Which of 12 crystals that contain chromium has a maximum lasting d-shell moment of 0.501 μB, to within 0.100 μB? To find out, the maximum lasting d-shell moment is calculated for one candidate at a time with PBEsol+DMFT in w2dynamics. Before any of these values were calculated, the structures were relaxed using r2SCAN. DMFT describes the paramagnet at 600 K.

Earlier calculations already give the maximum instantaneous d-shell moment of each candidate, as the table below shows.

| candidate | max. instantaneous moment of a d shell (μB) |
|---|---|
| CrSi2 (P6_222) | 1.8 |
| CrB3 (R-3m) | 1.8 |
| CrAg2O2 (P-3m1) | 3.0 |
| Cr2Ga (I4/mmm) | 2.0 |
| Ta4Cr3RuN4 (I4mm) | 1.9 |
| CrB (Cmcm) | 1.9 |
| CrRh3 (Cu3Au type) | 2.8 |
| Nb2CrMoN2 (P4mm) | 1.9 |
| Cr4GaTl (P4/nmm) | 2.6 |
| CrIr (P4/mmm) | 2.1 |
| CrWSbO (P4/nmm) | 3.7 |
| Ca3HfCrO7 (I4mm) | 2.3 |

Looking at earlier results for crystals that contain chromium, a larger maximum instantaneous d-shell moment generally comes with a larger maximum lasting d-shell moment. This trend, limited to crystals that contain chromium, shapes the search.

Beginning with Cr4GaTl, we obtain a maximum lasting d-shell moment of 1.371 μB. Since the value is above the target, a crystal with a smaller maximum instantaneous d-shell moment comes next. CrIr, whose maximum instantaneous d-shell moment is 2.1 μB, yields 0.557 μB. This is the crystal being sought, so the search ends here.